Using SevenNet-0 in SevenNet, candidates from 11 crystals of space group P4mm are calculated one after another to find a mean nearest-neighbour distance of 2.644 Å, within 0.020 Å.

The table below lists the mean atomic mass, already known, for each candidate.

```json
[
  {"candidate": "La2SnPbO2", "mean atomic mass (u)": 106.0},
  {"candidate": "Fe2SeI2O", "mean atomic mass (u)": 76.7},
  {"candidate": "Co3Ni3Ru2", "mean atomic mass (u)": 69.4},
  {"candidate": "TiVCr2C2", "mean atomic mass (u)": 37.8},
  {"candidate": "TiNbCr2C2", "mean atomic mass (u)": 44.8},
  {"candidate": "TiTaCr2C2", "mean atomic mass (u)": 59.5},
  {"candidate": "BaZrTiSnO6", "mean atomic mass (u)": 49.1},
  {"candidate": "HfVW2N2", "mean atomic mass (u)": 104.2},
  {"candidate": "NaHf2BiO6", "mean atomic mass (u)": 68.5},
  {"candidate": "NiPtSiGe", "mean atomic mass (u)": 88.6},
  {"candidate": "CaZr2PbO6", "mean atomic mass (u)": 52.6}
]
```

For crystals of space group P4mm, earlier results point to a link: a higher mean atomic mass usually comes with a larger mean nearest-neighbour distance. The search uses this as a guide.

1. For NaHf2BiO6, the first candidate, the mean nearest-neighbour distance comes out as 2.112 Å.
2. With the result too low, La2SnPbO2 is chosen for its higher mean atomic mass of 106.0 u. It yields 2.640 Å.

That value lies close enough to 2.644 Å, and this crystal ends the search after two runs.